The question was which pressure brings the maximum zone-centre phonon frequency without LO shift of ZrO2 (fluorite) to 571 cm⁻¹, give or take 3 cm⁻¹. I answered it with PBE runs in ABINIT 10.8.3. We can only run it at 0, 4, 8, 12 and 16 GPa.

I began with a run at 12 GPa. It came out at 585 cm⁻¹.

The value was too high. With one point I didn't know the direction, so I tried 16 GPa. That gave 597 cm⁻¹.

A straight line through the last two runs reaches the target at about 7.3 GPa. The nearest available setting is 8 GPa. It gave 573 cm⁻¹.

This lies within the tolerance of the target. The search took three runs.